The goal is a band gap of 2.8 eV, with a tolerance of 0.1 eV. We go through 8 crystals of space group Cm that contain nitrogen one at a time and calculate the band gap with rev-vdW-DF2 in VASP. Earlier calculations give the mean nearest-neighbour distance of each candidate, as listed below.

| candidate | mean nearest-neighbour distance (Å) |
|---|---|
| Sc3AlB2N6 | 1.71 |
| CrMoN3F3 | 1.77 |
| InB3P2N2 | 1.78 |
| Ta2W4C5N | 2.20 |
| AlB4AsN4 | 1.52 |
| B5SbN6 | 1.51 |
| AlB3P2N2 | 1.75 |
| GaB3P2N2 | 1.76 |

The choice follows a trend in earlier results for crystals of space group Cm that contain nitrogen: where the mean nearest-neighbour distance is larger, the band gap is mostly smaller.

The search begins with InB3P2N2. Its band gap comes out at 0.0 eV.

To bring the result up toward the target, we choose a smaller mean nearest-neighbour distance: B5SbN6 with 1.51 Å, giving 2.8 eV.

This meets the target of 2.8 eV, and the search stops after two runs.